Search for a target mean nearest-neighbour distance among crystals of space group P4/mmm

The aim is to identify, among 12 crystals of space group P4/mmm, a crystal whose mean nearest-neighbour distance is 2.681 Å to within 0.030 Å. Candidates are calculated one after another with r2SCAN using VASP.

For every candidate, the mean atomic mass is available in advance, as shown here.

\begin{tabular}{lr}
\hline
candidate & mean atomic mass (u) \\
\hline
RhRu & 102 \\
Mg4PbAs2P2 & 57 \\
Ba3Ti2TaO9 & 56 \\
Ta3Si5 & 85 \\
ZrGe2SnO6 & 45 \\
Ba2ZrHfO6 & 64 \\
TaCu6W & 93 \\
LaIn2Sn & 122 \\
SrTiFe2O6 & 34 \\
ZrHf2NbN4 & 75 \\
RbLiTa2O6 & 55 \\
TaPd & 144 \\
\hline
\end{tabular}

The choice of candidate is guided by earlier results for crystals of space group P4/mmm: where the mean atomic mass is higher, the mean nearest-neighbour distance is mostly larger as well.

The first candidate is Ba3Ti2TaO9, with a mean nearest-neighbour distance of 2.156 Å. Too low, so the search moves to a higher mean atomic mass. TaCu6W, with 93 u, gives 2.580 Å. A straight line through the last two results puts the target at a mean atomic mass of about 102 u. Of the remaining candidates, RhRu comes nearest (102 u) and gives 2.670 Å. As the result falls within the tolerance, this crystal is the one the search was for.